Question: what strain along [001] under uniaxial stress gives TaAl (P4/mmm) a volume per atom of 16.52 Å³, within 0.02 Å³? Runs at several settings with PBEsol in VASP 6.6.1 answer it. The available settings are -1, 0, +1 and +2 %. Runs at other values are not possible.

A first calculation at 0 % gives 16.39 Å³. So far the result is too low. From physics we know that stretching a crystal usually gives it more volume. Following that, the next run is at +2 %, which gives 16.55 Å³. The target lies between the results at 0 % and +2 %, so the next run is at +1 %, between them. It gives 16.46 Å³. Since +1 % and +2 % are adjacent settings and the target 16.52 Å³ lies between their results, the search cannot go further. Neither result is within the tolerance. The closer is +2 %, giving 16.55 Å³. A linear estimate between the two places the target at roughly +1.7 %.